The volume per atom of HfSe2 (P2_1/c) depends on the biaxial strain in the (100) plane. Using r2SCAN in the unnamed plane-wave code, we search for the setting that brings it to 24.0 Å³, within 0.1 Å³. Only the settings -2, -1, 0, +1 and +2 % can be used in the calculations.

At −1 %, the calculation yields 23.0 Å³. Because the current value is too low and stretching a crystal usually gives it more volume, the setting is moved accordingly. The run at 0 % gives 23.3 Å³. A straight line through the last two runs reaches the target at about +2.3 %. The nearest available setting is +2 %, which gives 24.0 Å³. The result falls within the tolerance, and the search stops after three runs.

The table below lists all runs described above, in the order in which they were carried out.

```json
[
  {"strain (%)": -1, "volume per atom (Å³)": 23.0},
  {"strain (%)": 0, "volume per atom (Å³)": 23.3},
  {"strain (%)": 2, "volume per atom (Å³)": 24.0}
]
```